## Screening crystals of space group P-4m2 for a target minimum direct gap

Among 9 crystals of space group P-4m2, a crystal with a minimum direct gap of 0.525 eV, within 0.100 eV, was sought. Candidates were calculated one after another using PBEsol in VASP 6.6.1. Values of mean nearest-neighbour distance for each candidate, taken from earlier calculations, were as follows.

| candidate | mean nearest-neighbour distance (Å) |
|---|---|
| Si3Ge4Sn | 2.4368 |
| Sc2AlInN4 | 2.0388 |
| Li12WMoN8 | 1.9642 |
| Cd6SeS5 | 2.5370 |
| AgGaS2 | 2.3474 |
| Cs2Sn2Br3Cl3 | 3.0281 |
| InAlSb2 | 2.7165 |
| Li4Ti2SiGeO10 | 1.7764 |
| Si14GeSn | 2.3731 |

In earlier results for crystals of space group P-4m2, a smaller minimum direct gap was mostly found where the mean nearest-neighbour distance was larger. This trend guided the search. For the first candidate, Cd6SeS5, the calculated minimum direct gap was 0.855 eV. To bring the value down toward the target, InAlSb2 was taken next for its larger mean nearest-neighbour distance of 2.7165 Å. The result was 0.483 eV. With a result within the tolerance around the target of 0.525 eV, this crystal was taken as the match after two runs.